**Screening of crystals of space group P6/mmm for density of states near the Fermi level**

Among 13 crystals of space group P6/mmm, a crystal is sought whose density of states near the Fermi level equals 0.408 states/eV per atom, within 0.020 states/eV per atom. Each candidate is calculated in turn with LDA in GPAW.

Earlier calculations give the mean nearest-neighbour distance of each candidate, as listed below.

| candidate | mean nearest-neighbour distance (Å) |
|---|---|
| InCu2 | 2.54 |
| NaIn2 | 3.02 |
| RbLi4La | 3.22 |
| ZrNbB4 | 2.01 |
| YB2 | 2.14 |
| TaB2 | 1.98 |
| WB2 | 1.95 |
| ScGa2 | 2.60 |
| ScB2 | 2.02 |
| NiSn | 2.58 |
| SrCu5 | 2.54 |
| ScAl2 | 2.69 |
| LaPd5 | 2.71 |

Earlier results for crystals of space group P6/mmm show that those with a larger mean nearest-neighbour distance mostly have a higher density of states near the Fermi level, and this guides the choice.

Calculation begins with ScB2, which gives 0.305 states/eV per atom. A larger mean nearest-neighbour distance is needed after this low result, and YB2, at 2.14 Å, is calculated next, giving 0.334 states/eV per atom. Since the result falls short of the target, the next candidate is InCu2, with a larger mean nearest-neighbour distance of 2.54 Å. Its result is 0.208 states/eV per atom. The rule of thumb fails for InCu2, whose result moved away from the target, indicating that the mean nearest-neighbour distance does not account for everything. More candidates follow. Because the last result is too low, NaIn2 is chosen next for its larger mean nearest-neighbour distance, 3.02 Å. It yields 0.399 states/eV per atom. In total four runs were needed to find the crystal that was looked for.